The question is which of 15 crystals that contain scandium has a formation energy of −1.41 eV/atom, to within 0.10 eV/atom. To answer it, we calculate the formation energy candidate by candidate, using LDA in Quantum ESPRESSO.

Each candidate's mean nearest-neighbour distance is known from earlier calculations, as shown in this table:

```
candidate   structure  mean nearest-neighbour distance (Å)
Sc3GaPb         Pm-3m                                 2.67
YScAlN3          P3m1                                 2.19
ScAl2GaO6          R3                                 1.89
LaScAl4         F-43m                                 2.90
La2ScTiO6      P4/mmm                                 2.11
SrMgScCd         P4mm                                 3.10
ScCoTeSe         P3m1                                 2.52
YScInN3          Imm2                                 2.26
ScAlAu2       Heusler                                 2.79
La2ScFeO6      P4/mmm                                 2.06
Sc3AlPb         Pm-3m                                 2.70
Sc2AlInO6          R3                                 1.96
YScN2            P3m1                                 2.16
Sc2TiZnO6          R3                                 1.94
Sc2AlGa3N6       C2/m                                 2.07
```

For crystals that contain scandium, a larger mean nearest-neighbour distance mostly goes with a higher formation energy, as earlier results show. That helps us decide which candidate to try.

1. The first candidate is SrMgScCd, which gives −0.16 eV/atom.
2. Since the result is too high, the next candidate should have a smaller mean nearest-neighbour distance. We take Sc3AlPb (2.70 Å) and get 0.06 eV/atom.
3. Here the rule of thumb fails, since Sc3AlPb gives a value further from the target. The mean nearest-neighbour distance is not all that matters, so we keep searching. To bring the value down, we go to a crystal with a smaller mean nearest-neighbour distance: YScAlN3, at 2.19 Å. This gives −1.85 eV/atom.
4. The linear estimate from the last two results is a mean nearest-neighbour distance of about 2.31 Å. Among those left, YScInN3 is nearest at 2.26 Å, and its result is −1.43 eV/atom.

So this is the crystal we were looking for, and the search stops here after four runs.